Which of 12 crystals that contain zirconium has a minimum direct gap of 4.936 eV, within 0.100 eV? The minimum direct gap is calculated for one candidate at a time, with HSE06 in VASP. The crystal structures had been relaxed with r2SCAN before these calculations.

The candidates and their known values of the mean atomic mass are given below.

| candidate | mean atomic mass (u) |
|---|---|
| ZrS2 (P2_1/c) | 51.78 |
| ZrRhAs (half-Heusler) | 89.69 |
| ZrHf2TiO8 (C222) | 52.01 |
| Sr3Zr2SnO9 (P4/mmm) | 47.20 |
| ZrSe2 (P4_2/nmc) | 83.06 |
| Ce3ZrO8 (P4/mmm) | 53.30 |
| BaCaZr2O6 (P4/mmm) | 45.59 |
| ZrTi2Pb3O9 (P4/mmm) | 63.50 |
| ZrTiGe2O6 (P4/mmm) | 38.03 |
| ZrPt2SnS8 (C2/m) | 71.38 |
| BaZrTiSnO6 (P4mm) | 49.11 |
| ZrSe2 (P2_1/c) | 83.06 |

For crystals that contain zirconium, earlier results suggest that the mean atomic mass and the minimum direct gap tend to move in opposite directions. Candidates with a higher mean atomic mass are therefore expected to have a smaller minimum direct gap.

Calculating ZrHf2TiO8 first gives a minimum direct gap of 4.569 eV.

The value falls short of the target, so the next choice is Sr3Zr2SnO9, whose mean atomic mass is lower at 47.20 u. Its result is 4.961 eV.

That matches the target of 4.936 eV, so this is the crystal that was sought.